Finding the biaxial strain in the (0001) plane at which Si3N4 (P31c) reaches a chosen minimum direct gap

The aim is a minimum direct gap of 6.09 eV for Si3N4 (P31c), within 0.02 eV, by changing the biaxial strain in the (0001) plane. Each setting was calculated with HSE06@PBE, using GPAW. The structures were not relaxed with the same method. That step had been done with PBEsol beforehand. One thing to be aware of is that the setting cannot be varied freely. Runs are possible at -1, -0.5, 0, +0.5 and +1 % and at no other values.

I started at 0 %, which gives 6.19 eV. That is too high, and one run alone does not tell which way to go, so the second run is at −0.5 %. It gives 6.29 eV. If the value changed linearly, the target would be reached near +0.50 %. So the next run is at +0.5 %, the nearest setting available, giving 6.09 eV. That is close enough to 6.09 eV, so no further runs were needed.